Sequential PET-OMat-S calculations in UPET 0.3.1 are used to identify, among 12 crystals of two elements, a crystal with a density of 8.5 g/cm³ within 0.3 g/cm³. The following table lists the known mean atomic mass of each candidate.

<table>
<tr><th>candidate</th><th>structure</th><th>mean atomic mass (u)</th></tr>
<tr><td>PtS</td><td>zinc blende</td><td>114</td></tr>
<tr><td>Co2Pd</td><td>I4/mmm</td><td>75</td></tr>
<tr><td>LaMg2</td><td>I4_1/amd</td><td>63</td></tr>
<tr><td>ZnAg3</td><td>Cmmm</td><td>97</td></tr>
<tr><td>PbCl2</td><td>Pnma</td><td>93</td></tr>
<tr><td>MgHg3</td><td>Cu3Au type</td><td>157</td></tr>
<tr><td>FeNi7</td><td>Cmmm</td><td>58</td></tr>
<tr><td>ZnP2</td><td>P4_12_12</td><td>42</td></tr>
<tr><td>Hf3B2</td><td>P4/mbm</td><td>111</td></tr>
<tr><td>Cu3Pb</td><td>Pmmn</td><td>99</td></tr>
<tr><td>CaAg</td><td>CsCl type</td><td>74</td></tr>
<tr><td>CoRu</td><td>R-3m</td><td>80</td></tr>
</table>

For crystals of two elements, a higher density is mostly found together with a higher mean atomic mass, according to earlier results. Candidates are chosen accordingly.

Initial candidate: CoRu, with 10.7 g/cm³.

The next candidate, FeNi7, has a lower mean atomic mass of 58 u, chosen because the last result was too high. Its result is 8.9 g/cm³.

This is above the target, so the next candidate has a lower mean atomic mass: ZnP2, with a mean atomic mass of 42 u. It gives 3.5 g/cm³.

Over three runs, the search yields no match. A mean atomic mass between 42 u and 58 u is indicated for the sought crystal by the data obtained and by the search rule. Among the untried candidates, none lies within these bounds. FeNi7 gives the closest result, 8.9 g/cm³.